## Matching a desired band gap within a set of crystals of three elements

This section shows how to search a set of 9 crystals of three elements for a band gap of 1.063 eV, within 0.040 eV. The band gap of each candidate is calculated in turn with SG4 in VASP 6.6.1.

The following table lists the known mean atomic mass of each crystal.

| candidate | structure | mean atomic mass (u) |
|---|---|---|
| TaNb3B4 | Pm-3m | 62.86 |
| MgGeSb2 | I-42d | 85.11 |
| CaGeO3 | cubic perovskite | 32.14 |
| NbRuGe | P-6m2 | 88.87 |
| Cd2GeO4 | I-42d | 51.64 |
| MgBe7C4 | P-43m | 11.29 |
| SrSnO3 | cubic perovskite | 50.87 |
| MgHgTe2 | P-4m2 | 120.02 |
| ZnHg3Te4 | P-43m | 147.19 |

Earlier results for crystals of three elements show that those with a higher mean atomic mass mostly have a smaller band gap. We use this trend to guide our choice. The first candidate is SrSnO3, with a calculated band gap of 1.322 eV. We are above the target, so we look for a higher mean atomic mass. The choice falls on TaNb3B4, with 62.86 u, which gives 0.000 eV. The last two results define a straight line, which reaches the target at a mean atomic mass of approximately 53.22 u. The remaining candidate nearest to this is Cd2GeO4, with 51.64 u, and it gives 1.085 eV. This crystal therefore meets the target of 1.063 eV, and the search is complete. It took three runs.